Tuning the volume per atom of Zn5Te3Se2 (I-4m2) through the strain along [001] under uniaxial stress

To see where the volume per atom of Zn5Te3Se2 (I-4m2) comes to 25.819 Å³ within 0.020 Å³, I varied the strain along [001] under uniaxial stress and calculated each case with PET-OMat-S+D3(BJ) in UPET 0.3.1. I can't choose the setting freely. The runs can be done at -3, -1.5, 0, +1.5 and +3 % and at no other values.

I began with 0 %, which gave 25.932 Å³. The value so far was too high. Since stretching a crystal usually gives it more volume, I knew which side to go to, and the next run at −3 % gave 25.723 Å³. A linear estimate from the two latest runs gives about −1.6 %. The nearest available setting is −1.5 %, and there the result was 25.827 Å³. This is close enough to 25.819 Å³, and the search ended with that run.